At what strain along [110] under uniaxial stress does the density of HfSnO4 (P-42_1m) come to 7.754 g/cm³, give or take 0.020 g/cm³? This search answers the question with SevenNet-0 calculations run in SevenNet. Runs are available at -3, -1.5, 0, +1.5 and +3 % and at no other settings.

We begin at −1.5 % and obtain 7.954 g/cm³. The value obtained so far is too high. Since stretching a crystal usually lowers its density, the next run uses +1.5 %, which gives 7.792 g/cm³.

The result moved the right way but is still short of the target, so we go on to +3 %, which gives 7.710 g/cm³. The search ends without a match. The target of 7.754 g/cm³ falls between the results of +1.5 % and +3 %, which are adjacent among the available settings, yet neither comes within the tolerance. Of the two, +1.5 % is closer, at 7.792 g/cm³, and linear interpolation puts the target near +2.2 %.